# Finding the biaxial strain in the (001) plane at which NbCo2 (cubic Laves) reaches a target volume per atom

Calculations at the PBE level in VASP were used to locate the biaxial strain in the (001) plane at which NbCo2 (cubic Laves) attains a volume per atom of 13.053 Å³, to within 0.040 Å³. Runs can be carried out only at -3, -1.5, 0, +1.5 and +3 %, with no intermediate settings.

The search starts at 0 % with a result of 12.634 Å³.
So far the value is too low. It is known that stretching a crystal usually gives it more volume, and the search therefore continues with +1.5 %, for which we obtain 12.844 Å³.
From a straight line through the last two points, the target should lie at roughly +3.0 %. The run at +3 %, the nearest setting available, yields 13.055 Å³.
This agrees with the target of 13.053 Å³ within the tolerance, and the search therefore ends here.

The table below lists all of the runs described above, in the order in which they were carried out.

```
strain (%),volume per atom (Å³)
0,12.634
1.5,12.844
3,13.055
```